Solving for the share of Ge replaced by C at which Si4Ge3Sn (P3m1) reaches a target volume per atom

We seek the share of Ge replaced by C at which Si4Ge3Sn (P3m1) has a volume per atom of 14.94 Å³, within 0.60 Å³. The calculations use PET-MAD-S 1.6 in UPET 0.3.1. We can run the calculation at 0, 33.3, 66.7 and 100 %, and at no other setting.

First run: at 33.3 %, the value is 19.73 Å³.

The result exceeds the target. We need a second point to see the trend. At 0 %, the value is 22.74 Å³.

A straight line through the last two runs reaches the target at about 86 %. The nearest available setting is 100 %. It gives 13.83 Å³.

The target lies between the results at 33.3 % and 100 %. So the next run is at 66.7 %, between them. It gives 16.68 Å³.

The target 14.94 Å³ lies between the results for 66.7 % and 100 %. No setting exists between these two. Neither result is within the tolerance. The best available is 100 %, giving 13.83 Å³. A line through both results meets the target at roughly 87 %.